# Searching crystals that contain carbon for a wanted density

Here is the question. Which of these 10 crystals that contain carbon has a density of 5.3 g/cm³, within 0.3 g/cm³? We calculate the density one candidate at a time, with PBE in VASP.

One thing is known in advance: the mean atomic mass. This table gives it for each candidate.

| candidate | structure | mean atomic mass (u) |
|---|---|---|
| In3Pt3BC | Amm2 | 119 |
| Ta5NbC6 | Cmmm | 89 |
| Zr2CN | P3m1 | 52 |
| Si5C7 | P1 | 19 |
| Ag2CO3 | P-1 | 46 |
| ZrHf2CN2 | I4/mmm | 81 |
| Ti5C2N3 | Immm | 31 |
| Hg3Ru9BC2 | P-3m1 | 103 |
| Ta3Nb3P5C | R32 | 82 |
| VWSi2C4 | P3m1 | 42 |

We can lean on earlier results for crystals that contain carbon. In those, the density is mostly higher where the mean atomic mass is higher. So we pick candidates with that in mind. We calculate Si5C7 first and get 3.3 g/cm³. Too low. We move to VWSi2C4, whose mean atomic mass is higher at 42 u. That gives 6.2 g/cm³. Draw a straight line through the last two results. It puts the target at a mean atomic mass of about 35 u. Of the crystals left, Ti5C2N3 comes nearest, at 31 u. It gives 5.2 g/cm³. This is close enough to 5.3 g/cm³. So this crystal is the one we wanted.